The aim here is to find the pressure that gives Ti2Ag (I4/mmm) a density of 7.079 g/cm³, within 0.020 g/cm³. I ran the calculations with LDA in SIESTA 5.4.2. Runs can be done at 0, 1.5, 3 and 4.5 GPa and at no other setting.

The search began at 0 GPa, with a result of 7.032 g/cm³.

The current value is too low. Pressure raises the density, so I chose 1.5 GPa as the next setting. It gave 7.108 g/cm³. This search ended without a match. 0 GPa and 1.5 GPa are next to each other among the available settings, and their results enclose 7.079 g/cm³, yet both fall outside the tolerance. I record 1.5 GPa as the closest, with 7.108 g/cm³. Interpolating linearly between them puts the target at about 0.9 GPa.